The lattice parameter a of KMg4As2P (P4/mmm) is calculated at several values of pressure with PBEsol in Quantum ESPRESSO, until it reaches 4.31 Å to within 0.01 Å. Runs can be carried out at 0, 1, 2, 3 and 4 GPa, and nowhere in between.

The search begins at 0 GPa, which gives 4.37 Å. At this stage the result is too high. It is known that pressure usually shortens the lattice parameters, so the search moved to 1 GPa, which gave 4.34 Å.

A linear estimate from the last two runs puts the target at roughly 2.0 GPa. The closest setting available is 2 GPa, and it gives 4.31 Å. This meets the target within the tolerance, so the search is complete after three runs.

Below is the full set of runs, listed in the order performed.

| pressure (GPa) | a (Å) |
|---|---|
| 0 | 4.37 |
| 1 | 4.34 |
| 2 | 4.31 |